# Which of the crystals of space group R-3m has the wanted maximum zone-centre phonon frequency without LO shift

Which of 11 crystals of space group R-3m has a maximum zone-centre phonon frequency without LO shift of 253 cm⁻¹, within 20 cm⁻¹? The maximum zone-centre phonon frequency without LO shift is calculated for one candidate at a time, with MACE-MPA-0 in MACE.

All candidates have a known mean atomic mass. The table gives these values.

```json
[
  {"candidate": "CoMoSi4", "mean atomic mass (u)": 45},
  {"candidate": "Mg6SnO7", "mean atomic mass (u)": 27},
  {"candidate": "MnFe2Co", "mean atomic mass (u)": 56},
  {"candidate": "CsS2O6", "mean atomic mass (u)": 33},
  {"candidate": "AlAgO2", "mean atomic mass (u)": 42},
  {"candidate": "Cd2SeS", "mean atomic mass (u)": 84},
  {"candidate": "RbKCd2O3", "mean atomic mass (u)": 57},
  {"candidate": "Zr2AlRh4Sb", "mean atomic mass (u)": 93},
  {"candidate": "Nb2Co3Ag", "mean atomic mass (u)": 78},
  {"candidate": "ZrHf2Nb2N5", "mean atomic mass (u)": 70},
  {"candidate": "TiMo3N4", "mean atomic mass (u)": 49}
]
```

For crystals of space group R-3m, earlier results link the mean atomic mass and the maximum zone-centre phonon frequency without LO shift. A higher mean atomic mass mostly means a lower maximum zone-centre phonon frequency without LO shift. The choice of candidates follows this rule.

CsS2O6 is the first candidate. It gives 714 cm⁻¹. The result is above the target. The next choice is Cd2SeS, with a higher mean atomic mass of 84 u. It gives 202 cm⁻¹. A straight line through the last two points suggests a mean atomic mass of about 79 u. The candidate left that comes nearest is Nb2Co3Ag, with 78 u. It gives 315 cm⁻¹. The search is complete, and it found nothing. Following the search rule, the wanted crystal should have a mean atomic mass from 78 u to 84 u. Not one of the untried candidates lies in this span. Over three runs, the closest value was 202 cm⁻¹, for Cd2SeS.